### Target volume per atom for GaCuSe2 (chalcopyrite): search over pressure

This search targets a volume per atom of 21.2 Å³, within 0.2 Å³, for GaCuSe2 (chalcopyrite), varying the pressure. All runs use PBE in the unnamed plane-wave code. Calculations are available only at the following settings: 0, 2.1, 4.5, 9, 15 and 22.5 GPa.

At 2.1 GPa, the first run yields 21.9 Å³. It is known that pressure lowers the volume per atom. As the value was too high, the search moved to 15 GPa, and the result was 19.2 Å³.

From a straight line through the two latest runs, the target lies at about 5.4 GPa. The nearest setting available is 4.5 GPa. It gives 21.2 Å³. This lies within the tolerance of the target value, and the search ends here.